The question is at which strain along [001] under uniaxial stress the volume per atom of PbTiO3 (P4mm) reaches 14.122 Å³, within 0.010 Å³. I answered it with PET-OMat-S calculations in UPET. The settings available to me are -0.8, 0, +0.8 and +1.6 %, and nothing in between.

I started at 0 %. That gives 14.032 Å³. Right now the value is too low. Since stretching a crystal usually gives it more volume, I moved to +1.6 %. The value there is 14.190 Å³. Drawing a straight line through the last two points puts the target near +0.91 %. The nearest setting I can use is +0.8 %. It gives 14.117 Å³. That result meets the target within the tolerance. No further runs are needed.